We seek the pressure at which MgO (rock salt) has a maximum zone-centre phonon frequency without LO shift of 374.02 cm⁻¹. A deviation of 2.00 cm⁻¹ is accepted. The maximum zone-centre phonon frequency without LO shift is calculated with rigid-ion Morse, using LAMMPS. Runs are possible at 0, 1.5, 3 and 6 GPa, and at no other setting.

A first calculation at 0 GPa yields 368.29 cm⁻¹.

The value from the first run is too low. That run used the outermost setting, so nothing lies further in that direction. We therefore turn to 3 GPa, and obtain 386.24 cm⁻¹.

A linear estimate from the last two results points to about 1.0 GPa. We take the closest setting, 1.5 GPa, and obtain 377.44 cm⁻¹.

The settings 0 GPa and 1.5 GPa are neighbours, and the target of 374.02 cm⁻¹ lies between their results. Neither result is within the tolerance. The closest is 1.5 GPa, with 377.44 cm⁻¹. A straight line between the two results reaches the target at about 0.9 GPa.